This search covers 8 crystals of the CdI2 type. The goal is an elastic constant C33 of 464.7 GPa within 10.0 GPa, and candidates are calculated one after another using PET-MAD-S 1.6 in UPET 0.3.1. From earlier calculations, the formation energy of each candidate is already known:

```
candidate	formation energy (eV/atom)
Mg2Pb	-0.023
Nb2C	-0.614
Al2Sn	0.249
Al2In	0.154
Ta2C	-0.718
Cu2Ir	0.064
Al2Pb	0.307
V2C	-0.597
```

In earlier results for crystals of the CdI2 type, candidates with a higher formation energy mostly showed a lower elastic constant C33. That trend guides the selection here. First up is Cu2Ir, with a calculated elastic constant C33 of 269.9 GPa. That is below the target, so the next candidate should have a lower formation energy: V2C, whose formation energy is -0.597 eV/atom. It gives 450.9 GPa. The last two results, joined by a straight line, indicate a formation energy of about -0.647 eV/atom. The next candidate is therefore Nb2C, whose formation energy of -0.614 eV/atom is closest, and the calculation gives 332.7 GPa. The rule of thumb failed for Nb2C, whose result moved away from the target. Formation energy is only part of the picture, and the search goes on. Since the value is too low, the next choice is Ta2C, whose formation energy of -0.718 eV/atom is lower. It yields 461.5 GPa. This is close enough to the target, and the search among the candidates ends here after four runs.